### Finding the biaxial strain in the (010) plane that gives Si5GeP8 (Pm) a target mean nearest-neighbour distance

Problem: find the biaxial strain in the (010) plane for which the mean nearest-neighbour distance of Si5GeP8 (Pm) is 2.22 Å, within 0.01 Å. Method: calculations with PBE, carried out in the unnamed plane-wave code. The available settings are -3, -1.5, 0, +1.5 and +3 %, and no other values can be run.

The search begins with a run at 0 %, which gives 2.25 Å. It is known that stretching a crystal usually moves its atoms apart. Since the value so far is too high, this points the search toward -1.5 %, and that setting gives 2.24 Å. A linear estimate based on the last two runs gives about -4.5 %. Running at the nearest setting, -3 %, yields 2.22 Å. The search is therefore complete after three runs, with the result within the tolerance.